The target is a lattice parameter a of 7.984 Å for Si3N4 (P6_3/m), with a tolerance of 0.020 Å. The setting varied is the share of Si replaced by Ge. Each run uses PBEsol in Quantum ESPRESSO 7.5. Calculations are available only at 0, 16.7, 66.7, 83.3 and 100 %.

The starting point is 16.7 %. There the value is 7.698 Å. The result is too low. A single run cannot show the direction. The next run is at 83.3 %, and it gives 7.981 Å. The tolerance is met. The search took two runs in total.